# Which pressure gives ScAlGa2N4 (P3m1) the desired static permittivity

We ask at which pressure the static permittivity of ScAlGa2N4 (P3m1) reaches 10.30, within 0.06. PBE calculations in VASP answer this. Calculations are available only at 0, 4, 8 and 16 GPa.

Run one uses 8 GPa and gives 10.78. This is too high. One run does not show which way to go. A second run at 16 GPa gives 10.32. The result lies within the tolerance. The search ends after two runs.